Calculations with r2SCAN+D3(BJ)-ATM, run in the unnamed code, can tell us at which strain along [1-100] under uniaxial stress the volume per atom of InSe (P6_3/mmc) comes to 29.74 Å³, within a tolerance of 0.02 Å³. The calculations can only be carried out at a fixed set of settings, namely -1, 0, +1 and +2 %.

A first calculation at 0 % yields 29.87 Å³. The value so far is too high. Since stretching a crystal usually gives it more volume, the next setting to try is −1 %, on the side this points to. It gives 29.73 Å³. This is close enough to the target of 29.74 Å³, so the search stops after two runs. An interpolation between the runs suggests that the value would be exactly 29.74 Å³ at about −0.93 %.